The electron affinity of MoS2 (single layer) is to reach 4.48 eV, within 0.01 eV, by choice of the strain along a shortest lattice vector under uniaxial stress. Runs use PBE in GPAW. Calculations can be run at -1.5, 0, +1.5 and +3 % only.

The first run, at 0 %, gives 4.30 eV.

This is too low, and one run does not show which way to go. A second run at +1.5 % gives 4.39 eV.

Taking the last two runs as a straight line, the target falls at about +3.0 %. The closest setting available, +3 %, yields 4.48 eV.

The result is within the tolerance, and the search stops.